### Finding a target basal-plane thermal expansion coefficient at 300 K among crystals that contain tellurium

The task: among 14 crystals that contain tellurium, find one with a basal-plane thermal expansion coefficient at 300 K of 48 ×10⁻⁶/K, within 1 ×10⁻⁶/K. Each candidate is calculated in turn with PET-OMAD-S in UPET.

The bulk modulus of every candidate is known from earlier calculations. Here they are.

| candidate | bulk modulus (GPa) |
|---|---|
| Rb2HgSnTe4 (I-42m) | 16.06 |
| BeTe (wurtzite) | 59.07 |
| RhTe (NiAs type) | 134.56 |
| InTlTe2 (I4/mcm) | 23.72 |
| Cd3SnTe4 (P4/mmm) | 48.98 |
| NiTe (NiAs type) | 107.62 |
| KCuTe (P6_3/mmc) | 31.00 |
| ZnBeTeSe (R3m) | 59.57 |
| Cs2HgSnTe4 (I-42m) | 15.47 |
| RbAuTe (P6_3/mmc) | 30.48 |
| K2HgSnTe4 (I-42m) | 18.90 |
| MgZnTe2 (P3m1) | 40.92 |
| Zn2CdTeSe2 (P3m1) | 52.71 |
| CsYTe2 (R-3m) | 28.25 |

Earlier results for crystals that contain tellurium show a trend. Those with a higher bulk modulus mostly have a smaller basal-plane thermal expansion coefficient at 300 K. This guides the choice.

We start with KCuTe. The result is 12 ×10⁻⁶/K.

The value is below the target. Next is Cs2HgSnTe4, with a lower bulk modulus of 15.47 GPa. It gives 48 ×10⁻⁶/K.

It meets the tolerance. This crystal is the answer, found after two runs.